## Screening crystals that contain oxygen by elastic constant C44

Calculations in MACE with MACE-MPA-0+D3(BJ) give the elastic constant C44 of one candidate at a time. The search covers 10 crystals that contain oxygen. The target is 14 GPa, within 2 GPa. Each candidate has a known formation energy. These values come from earlier calculations and are listed below.

```
candidate         structure  formation energy (eV/atom)
InCuO2                 R-3m                      −1.270
ZnSO4                 F-43m                      −1.535
Y2GaInO6                 R3                      −2.779
ScInO3                 P3m1                      −2.565
Sr3HfGeO7              I4mm                      −3.055
ScNbGe2O8             I-4m2                      −2.451
CdSnO3                  R32                      −1.632
SrSnO3     cubic perovskite                      −2.469
KScTi2O6             P4/mmm                      −3.009
ScGaO3                  R32                      −2.880
```

For crystals that contain oxygen, earlier results help. When the formation energy is higher, the elastic constant C44 is mostly lower. The choice follows this trend. The first candidate is Sr3HfGeO7. Its elastic constant C44 comes out at 74 GPa. That is too high. So a crystal with a higher formation energy comes next: ZnSO4, whose formation energy is −1.535 eV/atom. It gives 14 GPa. It meets the tolerance. This crystal is the answer, found after two runs.